At which strain along [001] under uniaxial stress does the band gap of ZrO2 (I4_1/amd) equal 3.963 eV, within 0.010 eV? The question is answered by PBEsol calculations in VASP 6.6.1. The admissible settings for a run are limited to -1.5, 0, +1.5 and +3 %.

Starting at 0 %, the calculation gives 3.890 eV. This value is too low, and a single run does not show which way to go. A second run is therefore made at +3 %, giving 4.043 eV. The straight line through the two most recent points crosses the target at about +1.4 %. A run at +1.5 %, the nearest available setting, gives 3.967 eV. As this is within the tolerance of the target value, no further runs were made. The search required three runs.

The runs described above are listed in the following table in the order in which they were carried out.

| strain (%) | band gap (eV) |
|---|---|
| 0 | 3.890 |
| 3 | 4.043 |
| 1.5 | 3.967 |